Which of 12 crystals of the NiAs type that contain tin has a formation energy of -0.1312 eV/atom, within 0.0300 eV/atom, is settled here by calculating the candidates one after another with PET-OMat-S in UPET.

The table below lists the mean nearest-neighbour distance of each candidate, taken from earlier calculations.

| candidate | mean nearest-neighbour distance (Å) |
|---|---|
| TiSn | 2.8173 |
| SnP | 2.8185 |
| AuSn | 2.8577 |
| PdSn | 2.7673 |
| SnBi | 3.2282 |
| SiSn | 2.8595 |
| CuSn | 2.6460 |
| PtSn | 2.7627 |
| IrSn | 2.7224 |
| RhSn | 2.7061 |
| GaSn | 2.9373 |
| GeSn | 2.9400 |

The choice of the next candidate draws on earlier results for crystals of the NiAs type that contain tin: there, a larger mean nearest-neighbour distance mostly accompanies a higher formation energy.

The first candidate is PdSn, with a formation energy of -0.5065 eV/atom.

Since the value is too low, a crystal with a larger mean nearest-neighbour distance is chosen next. This is GeSn, with 2.9400 Å, and it gives 0.1871 eV/atom.

Linear estimation from the last two results gives a mean nearest-neighbour distance of about 2.8607 Å. Of the remaining crystals, SiSn, at 2.8595 Å, lies nearest, and it yields 0.3934 eV/atom.

Contrary to expectation, the value for SiSn moves away from the target. Clearly mean nearest-neighbour distance is not the only factor, and the search continues. With the value too high, TiSn follows, having a smaller mean nearest-neighbour distance of 2.8173 Å. It gives -0.1317 eV/atom.

Here the tolerance is met, and this crystal is the one that was looked for.